The volume per atom at which the pressure of PbTe (CsCl type) comes to -1.1 GPa, within 0.5 GPa, is sought. Calculations were performed with r2SCAN+D3(BJ) in the unnamed plane-wave code. No settings other than 24.849, 26.092, 28.577, 29.819, 31.062 and 32.304 Å³ were considered in the calculations.

First, a run at 26.092 Å³ is performed, giving 11.1 GPa. The next run used 28.577 Å³, which gave 4.3 GPa. This setting was chosen on the side indicated by physics, since a smaller volume means a higher pressure and the preceding value was too high.

By a linear estimate from the last two runs, the target lies at about 30.6 Å³. The run is made at the nearest available setting, 31.062 Å³, and gives 0.0 GPa. The last step went the right way but not far enough, so 32.304 Å³, further on, is taken next. It gives -1.3 GPa. The deviation from the target is within the tolerance. The search was therefore closed.